### Crystals that contain selenium: locating a target band gap

The target is a band gap of 3.95 eV, within 0.09 eV, among 11 crystals that contain selenium. Each candidate is calculated in turn with PBEsol+D3(BJ), using GPAW. The geometries used here come from an earlier relaxation with r2SCAN. The mean atomic mass of each candidate is already known:

```
candidate             mean atomic mass (u)
Bi2SeO2 (I4/mmm)                    105.79
GaInSe3 (P6_3/mmc)                   84.29
MgCu2GeSe4 (I-42m)                   67.49
Zn3Se2S (Imm2)                       64.36
MgCdSe2 (P3m1)                       73.66
Zn4Te2SeS (P-42m)                    78.47
Cd2Hg2SeS3 (P3m1)                   100.14
Zn2CdHg5Se4S4 (Amm2)                105.64
MgSnSeC (I2_12_12_1)                 58.50
MgZnSeS (Cc)                         50.18
KPH2SeO3 (Cm)                        24.88
```

Within crystals that contain selenium, earlier results link a higher mean atomic mass to a smaller band gap in most cases, which guides the choice of candidates.

1. A first calculation, for Zn2CdHg5Se4S4, yields 0.00 eV.
2. With the result too low, KPH2SeO3 is chosen for its lower mean atomic mass of 24.88 u. It returns 3.90 eV.

This is the crystal the search was looking for, found after two runs.